# Screening films with (0001) faces for a target work function

Which of 9 films with (0001) faces has a work function of 3.3 eV, within 0.1 eV? The work function is calculated with PBE in VASP, one candidate at a time. Values of mean nearest-neighbour distance for the candidates, taken from earlier calculations:

| candidate | crystal structure | film | mean nearest-neighbour distance (Å) |
|---|---|---|---|
| Tb(0001) | – | 9 Å, Tb at the surface | 3.52 |
| CoCu2(0001) | P-3m1 | 6.3 Å | 2.52 |
| Tc(0001) | – | 9 Å, Tc at the surface | 2.59 |
| Lu(0001) | hcp | 8.2 Å | 3.37 |
| CrSn2(0001) | – | 7 Å, Cr at the surface | 2.86 |
| Co(0001) | P6_3/mmc | 10.1 Å | 2.44 |
| Fe2O3(0001) | R-3c | 8.9 Å | 1.88 |
| Co5Ag2(0001) | – | 14 Å, Ag at the surface | 2.45 |
| Ni(0001) | hcp | 4.1 Å | 2.44 |

Earlier results for films with (0001) faces show that a larger mean nearest-neighbour distance mostly goes with a smaller work function. This guides the choice among the candidates.

1. The search starts with Co5Ag2(0001), whose work function comes out as 4.7 eV.
2. The result is too high, so Tb(0001) follows, with a larger mean nearest-neighbour distance of 3.52 Å. It yields 3.3 eV.

This crystal meets the target 3.3 eV within the tolerance and ends the search after two runs.